Among 12 crystals of space group R3, a crystal with a formation energy of -0.42 eV/atom, within 0.10 eV/atom, is sought. Each formation energy comes from a PBE calculation in VASP 6.6.1, done one candidate after another. Each candidate's mean nearest-neighbour distance, known from earlier calculations, is given in the following table.

| candidate | mean nearest-neighbour distance (Å) |
|---|---|
| Pd4Se7S | 2.46 |
| Sc5AlN6 | 2.06 |
| LiSn2SbO6 | 2.09 |
| Ti2Ni2As3F3 | 2.13 |
| Ni4PtSi3 | 2.31 |
| YSc3O6 | 2.09 |
| Pd4Se5S3 | 2.38 |
| CdCuGe2O6 | 1.95 |
| Ti2MnZnO6 | 1.93 |
| SrSc2SnO6 | 2.11 |
| Co6PdPtSi8 | 2.36 |
| Mn2BiAsO6 | 1.94 |

For crystals of space group R3, earlier results indicate that the formation energy is mostly higher where the mean nearest-neighbour distance is larger, which informs the choice of candidate. The search begins with Ti2MnZnO6, which gives -2.41 eV/atom. Co6PdPtSi8 follows, as its mean nearest-neighbour distance of 2.36 Å is larger and the last result was too low. The result is -0.50 eV/atom. With the target of -0.42 eV/atom met within the tolerance, this crystal is the one that was looked for.